Of 10 crystals that contain molybdenum, which reaches a density of states near the Fermi level of 1.740 states/eV per atom, within 0.020 states/eV per atom? Calculations with LDA in VASP 6.6.1 answer this, one candidate at a time. All calculations used structures relaxed earlier with PBEsol.

The candidates and their known mean atomic mass are as follows.

| candidate | mean atomic mass (u) |
|---|---|
| TiMo2 (P2_1/m) | 79.9 |
| TaCo4Mo (F-43m) | 85.4 |
| ZrTiMo2C4 (C2/m) | 47.4 |
| TiMoGe (P-62m) | 72.1 |
| Sr2NiMoSe6 (Fm-3m) | 80.4 |
| AlGaMo6 (Pm-3) | 84.1 |
| Cd2MoSiO6 (Fm-3m) | 44.5 |
| MoSiO5 (Amm2) | 29.1 |
| ZrMoN2 (R-3m) | 53.8 |
| ZrTiMoN3 (P3m1) | 46.2 |

Earlier results for crystals that contain molybdenum show that a higher mean atomic mass mostly goes with a higher density of states near the Fermi level. This guides the choice of candidates.

1. The first candidate is Sr2NiMoSe6, with a density of states near the Fermi level of 0.890 states/eV per atom.
2. The value falls short of the target, so the next candidate has a higher mean atomic mass. TaCo4Mo, at 85.4 u, gives 1.729 states/eV per atom.

The result is within the tolerance. This crystal is the one sought, found after two runs.